**Searching crystals of space group Cmmm that contain sulfur for a target Young's modulus**

Among 13 crystals of space group Cmmm that contain sulfur, I look for a Young's modulus of 70.17 GPa within 1.00 GPa. Each candidate is calculated in turn with PET-OMat-S in UPET. The table gives the formation energy of every candidate, as obtained in earlier calculations.

| candidate | formation energy (eV/atom) |
|---|---|
| Cd3SnS4 | −0.479 |
| Mg3PbSe2S2 | −1.041 |
| VSnS4 | −0.419 |
| Ge4SeS3 | −0.199 |
| Rb2Pt3Se2S2 | −0.691 |
| TiNbS4 | −1.013 |
| MoSnS4 | −0.268 |
| Ge3SnS4 | −0.246 |
| CaSnS2 | −1.281 |
| TiRuS4 | −0.657 |
| SnPb3S4 | −0.518 |
| RuSiS4 | −0.243 |
| Pb4TeSeS2 | −0.479 |

In earlier results for crystals of space group Cmmm that contain sulfur, candidates with a higher formation energy mostly showed a higher Young's modulus. I choose the next candidate accordingly.

VSnS4 is calculated first and gives 88.28 GPa. The result exceeds the target. I therefore choose TiRuS4, whose formation energy is lower at −0.657 eV/atom, and obtain 69.75 GPa. This crystal is the one sought, as its value is close enough to 70.17 GPa to meet the tolerance.